# Finding the strain along [0001] under uniaxial stress that gives MgAl2GeC (P3m1) the wanted density

For MgAl2GeC (P3m1), we search for the strain along [0001] under uniaxial stress that gives a density of 3.509 g/cm³, with a tolerance of 0.005 g/cm³. The calculations use r2SCAN in VASP. The settings we are able to run are -2.4, -1.2, 0, +1.2 and +2.4 %, and no others.

Starting at 0 %, we obtain 3.533 g/cm³.

It helps to remember that stretching a crystal usually lowers its density. Our value is too high, so +2.4 % is the next setting on the right side, and it gives 3.484 g/cm³.

A linear estimate from the last two runs points to about +1.2 %. We take +1.2 %, the closest available setting, and get 3.507 g/cm³.

That falls within the tolerance, so the search is finished.